At what share of Y replaced by Pb does the bulk modulus of YS (rock salt) come to 85.8 GPa within 2.0 GPa? I determined this with PET-OMAD-S calculations in UPET. The available runs cover 0, 25, 50, 75 and 100 % and nothing in between.

Starting at 75 %, I obtain 62.3 GPa. The value is too low. With a single run I cannot tell the direction, so I make a second run at 50 %, which gives 74.9 GPa. Drawing a straight line through the last two results puts the target at about 28 %. At 25 %, the nearest setting I can use, the result is 85.2 GPa. That is within the tolerance, so I ended the search here after three runs.